A bulk modulus of 29.11 GPa, to within 5.00 GPa, is the aim of a search among 9 crystals of the Cu3Au type that contain silver. Candidates are calculated one at a time with PBEsol in Quantum ESPRESSO 7.5.

Values of the mean nearest-neighbour distance, obtained in earlier calculations, are given for each candidate in the following table.

```
candidate  mean nearest-neighbour distance (Å)
Ag3Sn                                   2.9432
InAg3                                   2.9268
Ag3Rh                                   2.8178
Ag3Pt                                   2.8353
Li3Ag                                   2.8443
Al3Ag                                   2.8510
CuAg3                                   2.7921
AgMo3                                   2.7899
Ca3Ag                                   3.5069
```

It is known from earlier results for crystals of the Cu3Au type that contain silver that the bulk modulus is mostly lower when the mean nearest-neighbour distance is larger. The search is directed accordingly. The first candidate is Ag3Pt, for which a bulk modulus of 152.16 GPa is obtained. Since the target has been exceeded, Ca3Ag is chosen for its larger mean nearest-neighbour distance of 3.5069 Å, and it gives 24.80 GPa. The target is met by this crystal, so no further candidates are examined.